**Hf5TaN6 (Amm2): biaxial strain in the (001) plane required for a target mean nearest-neighbour distance**

Aim: find the biaxial strain in the (001) plane at which Hf5TaN6 (Amm2) has a mean nearest-neighbour distance of 2.228 Å, within 0.001 Å. Calculations with PBE in VASP. Settings that can be run are limited to -1.6, -0.8, 0, +0.8 and +1.6 %.

The first calculation, at 0 %, yields 2.243 Å. Value too high at this point. Because stretching a crystal usually moves its atoms apart, the correction points toward -1.6 %. Run at -1.6 %: 2.227 Å.

The target was 2.228 Å, and this result is within tolerance. Done. Exactly 2.228 Å would lie at about -1.500 %, interpolated from the runs.